Our target is a maximum zone-centre phonon frequency without LO shift of 183.97 cm⁻¹ for SrAuAs (P6_3/mmc), within 1.00 cm⁻¹. We vary the biaxial strain in the (10-10) plane and calculate each setting with vdW-DF-C09 in SIESTA 5.4.2. At present the workflow accepts just the settings -3, -1.5, 0, +1.5 and +3 %.

We begin with a run at +1.5 %, which gives 171.45 cm⁻¹. Too low so far. To learn which way to go, we add a run at +3 %, which gives 169.80 cm⁻¹. The last step goes the wrong way, so we turn to −1.5 %, on the other side. It gives 183.56 cm⁻¹. That meets the tolerance, and the search for 183.97 cm⁻¹ ends here.